**Search among crystals of four elements for a given volume per atom**

Target volume per atom: 17.1 Å³, within 0.3 Å³. Candidates: 11 crystals of four elements. Calculated one by one, PBE+U, VASP. Each candidate's mean atomic mass is already available. Here it is.

```
candidate,mean atomic mass (u)
Ba5V3Fe2O14 (P-3m1),49.0
Mn3Cu2SbO8 (R-3m),38.7
VTlAgO4 (Pnma),61.0
SrPr2CoO5 (I4/mcm),56.5
K2V2O3F2 (C2/m),29.6
Ca4MnRuO8 (P4/mmm),31.7
VFeBO4 (Pnma),25.9
NaNbNiO4 (P4_322),34.1
Li5CrFe4O10 (R-3m),23.5
Na2Mn5Si4O14 (P1),26.3
LiNiAg2O3 (P1),47.1
```

Earlier results on crystals of four elements: mean atomic mass and volume per atom mostly rise together. A higher mean atomic mass usually means a larger volume per atom. This guides which candidate to try. Started with SrPr2CoO5. Got 14.8 Å³. Under target, so higher mean atomic mass next. Candidate VTlAgO4, mean atomic mass 61.0 u. Result: 17.1 Å³. This is the crystal we were looking for. The search ends.